We search for the biaxial strain in the (0001) plane that brings the volume per atom of Ge3N4 (P31c) to 12.361 Å³ ± 0.040 Å³. All runs use PET-MAD-S 1.6 in UPET. The available settings are 0, +1.5, +3 and +4.5 %. No other settings can be run.

First run: +3 %, giving 12.896 Å³. The current result is too high. It is known that stretching a crystal usually gives it more volume. This points to +1.5 %, which gives 12.622 Å³. A linear estimate from the last two runs puts the target near +0.1 %. We run at 0 %, the closest setting, and get 12.361 Å³. That is close enough to 12.361 Å³. No further runs are needed.

Table of all runs, in the order carried out:

```
strain (%)	volume per atom (Å³)
3	12.896
1.5	12.622
0	12.361
```